Matching a wanted density for Mg3Hg3Se5S (Cm) by adjusting the biaxial strain in the (001) plane

We want the biaxial strain in the (001) plane at which Mg3Hg3Se5S (Cm) has a density of 5.36 g/cm³, to within 0.01 g/cm³. The runs use PBE in VASP 6.6.1. The available settings are 0, +0.5, +1 and +1.5 %. There are no runs at any other setting.

At 0 %, the result is 5.42 g/cm³.

Current value: too high. The physics says that stretching a crystal usually lowers its density, so the next setting is +1 %, and it yields 5.36 g/cm³.

That meets the target of 5.36 g/cm³ within the tolerance, which ends the search.